My question here is simple: what biaxial strain in the (10-10) plane brings the mean nearest-neighbour distance of Ga2InAs3 (P3m1) to 2.4779 Å, give or take 0.0020 Å? To find out, I ran PBEsol calculations in the unnamed code. I could only run the calculations at -0.8, 0, +0.8 and +1.6 %, so the answer has to come from those settings.

I began with -0.8 %, which gives 2.4660 Å.

So far the value was too low. It is well established that stretching a crystal usually moves its atoms apart, so the next setting to try was +0.8 %, and it gave 2.4870 Å.

By a straight line through the last two points, the target should lie around +0.11 %. At 0 %, the nearest setting, the result is 2.4772 Å.

Since this is within the tolerance, there was no need for another run.